Among 9 films that contain aluminium, we look for one whose electron affinity lies within 0.1 eV of 4.4 eV. The calculations use ABINIT at the PBEsol level, one candidate at a time. For reference, the table below lists the band gap of every candidate, taken from earlier calculations.

| candidate | crystal structure | film | band gap (eV) |
|---|---|---|---|
| AlGa2InP4(010) | Cm | 9.8 Å | 1.51 |
| AlBP2(11-20) | R3m | 8.8 Å | 0.39 |
| Al2GaP3(11-20) | P3m1 | 7.7 Å | 1.23 |
| GaAlN2(11-20) | P3m1 | 7.9 Å | 2.17 |
| Al2AsP(11-20) | R3m | 3.9 Å | 2.01 |
| AlGa2In2P5(11-20) | R3m | 7.9 Å | 1.23 |
| Al2O3(0001) | R-3c | 6.5 Å | 5.10 |
| Al3GaP4(010) | Cm | 9.6 Å | 1.67 |
| AlP(110) | zinc blende | 7.7 Å | 1.29 |

Among films that contain aluminium, a larger band gap has mostly gone with a smaller electron affinity in earlier results. The search uses this to decide which candidate to try. First, AlBP2(11-20) is calculated, giving 4.7 eV. Too high. The next choice is Al2GaP3(11-20), whose band gap of 1.23 eV is larger, and it yields 4.4 eV. With this result inside the tolerance, the crystal sought has been found.